Which of 8 films that contain niobium has a density of states near the Fermi level of 0.410 states/eV per atom, within 0.020 states/eV per atom? The density of states near the Fermi level is calculated for one candidate at a time with PBE in VASP 6.6.1. The following table gives the mean nearest-neighbour distance of the candidates, as obtained in earlier calculations.

```
candidate     crystal structure                     film  mean nearest-neighbour distance (Å)
Nb2Mn(0001)                   –  11 Å, Nb at the surface                               2.6375
NbPS(001)                  Immm                   18.0 Å                               2.4661
TaNbTeC(100)               Imm2                    8.0 Å                               2.3126
TaNb(110)                     –   9 Å, Nb at the surface                               2.7809
NbWO4(010)                 Cmmm                   14.2 Å                               1.9786
NbPt2(010)                 Immm                    9.9 Å                               2.7659
NbIrGe(001)                Pnma                    7.5 Å                               2.5526
ZrNbCN(110)              P4/mmm                    6.9 Å                               2.2029
```

The choice of candidates is guided by earlier results for films that contain niobium: there, a larger mean nearest-neighbour distance mostly comes with a higher density of states near the Fermi level.

The first candidate is NbPS(001), with a calculated density of states near the Fermi level of 0.431 states/eV per atom. The last result exceeds the target, so TaNbTeC(100) is calculated next, with a smaller mean nearest-neighbour distance of 2.3126 Å. It gives 0.527 states/eV per atom. The result for TaNbTeC(100) moved away from the target, against the rule of thumb, so the mean nearest-neighbour distance is not all that decides the outcome. The search continues. Because the value is too high, the search turns to ZrNbCN(110), which has a smaller mean nearest-neighbour distance (2.2029 Å). The calculation gives 0.423 states/eV per atom. The search is complete after three runs, because this crystal matches the target within the tolerance.